## Searching films that contain iron for a target maximum atomic spin moment

Among 8 films that contain iron, we want the one that reaches a maximum atomic spin moment of 3.247 μB, within 0.020 μB. We compute the maximum atomic spin moment with HSE06 in the unnamed code, one crystal after another. The structures we start from come out of an earlier relaxation with r2SCAN, not with the method used here. Earlier calculations already give the density of states near the Fermi level of each candidate, so we list them here.

```
candidate	crystal structure	film	DOS within 0.2 eV of the Fermi level (states/eV per atom)
GaFe3(311)	Cu3Au type	5.4 Å	0.298
Al5Fe3(110)	P4/mmm	4.1 Å	0.256
Al3Fe4(101)	I4/mmm	8.7 Å	0.290
FeCo4Ni4(001)	I4/mmm	6.9 Å	0.189
Fe2Co3Ge(10-10)	P-3m1	6.9 Å	0.182
Fe3Pt(311)	Cu3Au type	5.5 Å	0.266
FeSn(10-11)	P6/mmm	8.4 Å	0.319
Sr2FeCuSO3(100)	P4/nmm	3.8 Å	0.173
```

For films that contain iron, earlier results tell us something useful: when the density of states near the Fermi level is higher, the maximum atomic spin moment is mostly smaller. So we let the density of states near the Fermi level steer the search.

We begin with Fe3Pt(311) and get 3.516 μB. Since we're above the target, we try FeSn(10-11), with its higher density of states near the Fermi level of 0.319 states/eV per atom. It gives 3.108 μB. The linear estimate from our last two results points to a density of states near the Fermi level of about 0.301 states/eV per atom. We take GaFe3(311), nearest at 0.298 states/eV per atom, and get 3.255 μB. Here we find it: this is the crystal we are after.